The aim is to find the share of Zn replaced by Mg at which ZnTe (zinc blende) has a lattice parameter a of 6.26 Å, to within 0.02 Å. Runs are made with PET-OMAD-S in UPET. Only the following settings can be run: 0, 25, 50, 75 and 100 %.

The first run, at 75 %, gives 6.35 Å. Too high. One run alone does not tell which way to move, so a second run follows at 100 %, giving 6.44 Å. From the last two results, a straight line meets the target at roughly 50 %. The run at 50 %, the closest available, gives 6.26 Å. That is close enough to the target 6.26 Å, and the search ends after three runs.